A search of crystals of space group P3m1 by band gap

Among 10 crystals of space group P3m1, one with a band gap of 0.27 eV is wanted. Results within 0.06 eV count as a match. The band gap comes from LDA calculations in CP2K 2026.2, done for one candidate after another. The crystal structures had been relaxed with r2SCAN before these calculations.

The table below shows the known mean atomic mass of each candidate.

| candidate | mean atomic mass (u) |
|---|---|
| Al5InSb6 | 82 |
| Al5InP6 | 36 |
| Al5InN6 | 28 |
| Ga6As3P2N | 60 |
| Sc5BN6 | 27 |
| Al5InAs6 | 58 |
| Zn3Pb3TeS5 | 92 |
| AlGa2InSb4 | 96 |
| CdS | 72 |
| SiC | 20 |

Among crystals of space group P3m1, a higher mean atomic mass mostly goes with a smaller band gap. This is known from earlier results. It helps us choose the next candidate.

The first crystal to be calculated is Al5InP6. It gives 1.29 eV.

The last result is above the target. So I looked for a higher mean atomic mass. CdS has a mean atomic mass of 72 u and gives 0.78 eV.

This is too high. The next choice is Zn3Pb3TeS5, which has a higher mean atomic mass of 92 u. Its result is 0.00 eV.

The last two results define a straight line. On this line, the target lies at a mean atomic mass of about 85 u. The next candidate is Al5InSb6, with 82 u. It gives 0.56 eV.

After four runs, no matching crystal was found. The search rule and the earlier results set the expected mean atomic mass between 82 u and 92 u. However, no untried candidate has a mean atomic mass in this interval. The nearest result belongs to Zn3Pb3TeS5, with a value of 0.00 eV.